## Identifying a crystal with the target band gap among crystals that contain tantalum

Among 10 crystals that contain tantalum, we look for one with a band gap of 3.07 eV within 0.08 eV, calculating candidates one at a time with optB86b-vdW in VASP. Prior to these calculations, the structures were relaxed with PBEsol. The known mean atomic mass of the candidates is as follows:

```
candidate	structure	mean atomic mass (u)
TaNbC2	Pmm2	74.5
TaAgO3	R-3c	67.4
Ta3NbO10	Cm	56.8
TaNb3O10	Cm	44.3
TaMo2	Fmmm	124.3
TaNbO5	C2/m	50.6
Ta2AlRuPb4O12	I4/mmm	75.5
TaVSe5	I4mm	89.5
TaW5Mo2	Pm	161.5
TaNbB2O8	I-4m2	35.3
```

The choice uses the trend found earlier for crystals that contain tantalum: a higher mean atomic mass mostly comes with a smaller band gap. We start with TaNbO5, whose band gap comes out as 1.85 eV. A lower mean atomic mass should raise the result, so TaNbB2O8 (35.3 u) is calculated next, giving 3.03 eV. This crystal matches the target of 3.07 eV within tolerance and is the one sought, found after two runs.